### Search over the pressure for a target density of YAlO3 (cubic perovskite)

Using r2SCAN in GPAW, we searched for the pressure at which the density of YAlO3 (cubic perovskite) came to 5.49 g/cm³, within 0.01 g/cm³. The only settings at which runs could be carried out were 0, 2.5, 5 and 7.5 GPa.

The first setting tried was 7.5 GPa, and the result was 5.60 g/cm³. At this point the value was too high. From physics, pressure raises the density. Following this, 5 GPa was run next and gave 5.55 g/cm³. A linear estimate based on the last two runs gave about 2.0 GPa. The run at the nearest available setting, 2.5 GPa, gave 5.49 g/cm³. Since this lay within the tolerance, no further runs were needed, and three runs had been made in total.